This entry seeks, among 12 crystals that contain arsenic, one with a minimum direct gap of 0.527 eV, within 0.080 eV. The minimum direct gap is calculated for one candidate at a time with LDA in CP2K 2026.2. All structures were first relaxed with PBEsol. Below, the candidates appear with their mean atomic mass, which is known in advance.

\begin{tabular}{lrr}
\hline
candidate & structure & mean atomic mass (u) \\
\hline
InAsO4 & P3\_121 & 42 \\
AlGaInAs3 & Imm2 & 73 \\
Al3In2As5 & Imm2 & 69 \\
Al3Ga2As3P2 & R3m & 51 \\
K3As5O9 & P31m & 37 \\
Ga2AsP & C2/m & 61 \\
GaAl3As4 & Amm2 & 56 \\
Al2InAs3 & C222 & 66 \\
Ga3As2P & P3m1 & 65 \\
FeAsS & P2\_1/c & 54 \\
Al2GaBSb2As2 & Cm & 66 \\
Al3In2As5 & R3m & 69 \\
\hline
\end{tabular}

Among crystals that contain arsenic, a higher mean atomic mass has mostly gone with a smaller minimum direct gap in earlier results, and the search uses this to choose. Starting with Al3Ga2As3P2 gives 1.090 eV. Since the result exceeds the target, Ga2AsP follows, its mean atomic mass being higher at 61 u. The result is 0.638 eV. From a linear estimate the target lies near a mean atomic mass of 63 u. Among the candidates left, Ga3As2P at 65 u is closest. It returns 0.593 eV. This is the crystal the search was looking for, found after three runs.